**Dependence of the volume per atom of Sr2VO4 (I4/mmm) on biaxial strain in the (110) plane**

At which biaxial strain in the (110) plane does the volume per atom of Sr2VO4 (I4/mmm) come to 12.88 Å³, within 0.03 Å³? The question is addressed by calculations with r2SCAN, carried out in VASP 6.6.1. Calculations are available only at -1.5, -0.75, 0, +0.75 and +1.5 %, so the question can be answered only for these settings.

The search begins at 0 %, where the result is 13.13 Å³.
Given that stretching a crystal usually gives it more volume, and that the present value is too high, the setting −1.5 % follows. Its result is 12.87 Å³.
In total two runs were needed, as this result falls within the tolerance.
From interpolation between the runs, a value of exactly 12.88 Å³ is expected at about −1.442 %.